The share of S replaced by Te is sought at which Zn6SeS5 (P-4m2) has a lattice parameter a of 4.18 Å, to within 0.02 Å. The lattice parameter a is calculated with Stillinger-Weber using LAMMPS. Calculations are available only at the following settings: 0, 40, 60, 80 and 100 %.

At 60 %, the first run yields 4.10 Å.
This is below the target, and a single run does not show which way to go, so a second run is made at 100 %. It gives 4.25 Å.
Linear estimation from the last two runs places the target near 81 %. The closest available setting, 80 %, gives 4.17 Å.
This meets the target within the tolerance. In total, three runs were needed.